Calculations with r2SCAN in VASP, one candidate at a time, look for a work function of 4.038 eV within 0.050 eV among 9 films that contain phosphorus.

From previous calculations, the candidates have the following mean nearest-neighbour distances:

```
candidate,crystal structure,film,mean nearest-neighbour distance (Å)
PdP2(100),C2/c,11.8 Å,2.241
NbP(11-20),WC type,9.9 Å,2.497
TaNb3As2P2(010),Cm,5.1 Å,2.457
SrPd2P2(100),I4/mmm,6.3 Å,2.479
Ru2P(111),antifluorite,12.7 Å,2.372
LuCoCuP2(100),I-4m2,5.6 Å,2.343
Nb2PC(11-20),P6_3/mmc,8.2 Å,2.240
NiSi2P3(100),Imm2,5.2 Å,2.202
CoWP(001),Pnma,6.7 Å,2.235
```

Earlier results for films that contain phosphorus show that a larger mean nearest-neighbour distance mostly goes with a smaller work function. This guides the choice of candidates. Ru2P(111) first. Its work function comes out as 4.725 eV. Above the target, so a larger mean nearest-neighbour distance is tried next. NbP(11-20), at 2.497 Å, gives 4.018 eV. Close enough to 4.038 eV, so this is the crystal sought.